Setting the biaxial strain in the (0001) plane to reach a chosen mean nearest-neighbour distance in AlNi (R-3m)

The task is to set the biaxial strain in the (0001) plane so that the mean nearest-neighbour distance of AlNi (R-3m) is 2.498 Å, give or take 0.001 Å. We use PBEsol calculations in CP2K. The runs are limited to 0, +1.5, +3 and +4.5 %.

At +3 %, the first run gives 2.494 Å. The value so far is too low. We know that stretching a crystal usually moves its atoms apart. So the next run used +4.5 %. It gave 2.498 Å. This result is within the tolerance. The search took two runs in total.